### Tuning WSiGe (I4mm) to a target lattice parameter a by way of the pressure

Goal: find the pressure at which the lattice parameter a of WSiGe (I4mm) reaches 3.2278 Å, within 0.0060 Å. Calculations with r2SCAN in GPAW 26.7.0 answer this. Runs are possible only at 0, 3, 6 and 12 GPa.

At 12 GPa the result is 3.2129 Å.

Next run: 6 GPa, chosen because the value is too low and pressure usually shortens the lattice parameters. It gives 3.2404 Å. The target of 3.2278 Å is bracketed by 6 GPa and 12 GPa, adjacent settings whose results both fall outside the tolerance. The nearer one is 6 GPa (3.2404 Å). By straight-line interpolation the target would be reached at about 8.7 GPa.